Goal: find the biaxial strain in the (0001) plane at which Al3GaO6 (R3) has a minimum direct gap of 4.31 eV (±0.05 eV). All runs used PBE+D3 in CP2K. The structures were relaxed with PBE beforehand. Runs are only available at -2.4, -1.2, 0, +1.2 and +2.4 %.

At 0 % the result is 4.56 eV. That is too high, and one run doesn't tell which way to go, so I tried +2.4 %: 3.96 eV. Drawing a straight line through the last two results gives about +1.0 %. At +1.2 %, the closest setting, the result is 4.28 eV. That is close enough, so the search stops after three runs.

Full list of runs, in the order in which they were done:

```
strain (%),minimum direct gap (eV)
0,4.56
2.4,3.96
1.2,4.28
```